Screening of crystals of four elements for a target value of formation energy

For 13 crystals of four elements, the task is to find one whose formation energy equals -1.1352 eV/atom within 0.1000 eV/atom, by calculating the formation energy of single candidates in VASP 6.6.1 with SCAN. The mean atomic mass is known for all candidates, as shown in the table.

```
candidate    structure  mean atomic mass (u)
Ca6SiSnN2        Fm-3m                  41.5
SrAlSnH           P3m1                  58.6
BaTiAl2O6       P4/mmm                  33.5
InBPN              R3m                  42.7
KScSiO4           P6_3                  25.2
AlAuAsCl           R3m                  83.6
Al3AsPN           P3m1                  33.5
GaInAsP         Pmn2_1                  72.6
CsLuCdSe3         Cmcm                 109.5
BaCaZr2O6       P4/mmm                  45.6
ZrTiTaSi6           P2                  54.3
LuScAl2O6       P2_1/c                  37.0
Ta2W2Si5Ge3         Pm                  90.7
```

Earlier results for crystals of four elements show that those with a higher mean atomic mass mostly have a higher formation energy. This is used to guide the choice of candidates. Starting with ZrTiTaSi6, a value of -0.4627 eV/atom was obtained. Since the value was above the target, Ca6SiSnN2 was tried next, with a lower mean atomic mass of 41.5 u. The result was -0.8502 eV/atom. As the last result is too high, LuScAl2O6, with a lower mean atomic mass (37.0 u), was calculated next and gave -3.4386 eV/atom. The search was ended without a match. On the basis of the results so far and the rule that guided the search, the wanted crystal is expected to have a mean atomic mass between 37.0 u and 41.5 u, but none of the untried candidates falls in that range. The closest result was obtained for Ca6SiSnN2, at -0.8502 eV/atom.